At which pressure does GaAl3N4 (P3m1) reach a band gap of 4.652 eV, to within 0.010 eV? This is settled by HSE06@PBE calculations run in GPAW. Before these calculations, all crystal structures had been relaxed with PBE. We can run at 0, 1.5, 3 and 4.5 GPa, with nothing in between.

The search starts at 3 GPa, which gives 4.587 eV.
That is too low, and one run does not show which way to move, so a second run goes at 0 GPa. It gives 4.457 eV.
The target should fall at about 4.5 GPa, going by a straight line through the last two runs. 4.5 GPa is the nearest available choice and gives 4.649 eV.
This meets the tolerance. Search finished.